Problem: which of the 15 crystals of space group P4/mmm that contain chlorine has a volume per atom of 19.07 Å³, to within 0.90 Å³? The volume per atom is calculated with PBE in Quantum ESPRESSO, one candidate at a time. Each candidate's mean atomic mass is already available and is listed here.

| candidate | mean atomic mass (u) |
|---|---|
| K2FeCuCl6 | 41 |
| KCuCl2 | 43 |
| CsRbBrCl | 83 |
| Mg2SnPCl3 | 44 |
| NaAgCl2 | 50 |
| Cs4RbBr2Cl3 | 88 |
| Li2ICl | 44 |
| CsPbBrCl2 | 98 |
| Cs2BaPbCl6 | 82 |
| NaCuCl2 | 39 |
| Cs3K2Cl5 | 65 |
| NaAuCl2 | 73 |
| Cs3Ag2Cl5 | 79 |
| CuAgCl2 | 61 |
| MgCuPCl | 39 |

We are guided by earlier results for crystals of space group P4/mmm that contain chlorine: where the mean atomic mass is higher, the volume per atom is mostly larger as well.

Starting with NaAuCl2, the calculated volume per atom is 22.29 Å³.

Above target, so the next candidate has a lower mean atomic mass. This is Cs3K2Cl5, at 65 u, giving 33.57 Å³.

Against expectation, Cs3K2Cl5 moved away from the target. The mean atomic mass is therefore not decisive on its own. The search continues. Since the value exceeds the target, we choose a lower mean atomic mass: NaCuCl2 (39 u), which gives 19.52 Å³.

That is close enough to the target, so this crystal is the answer.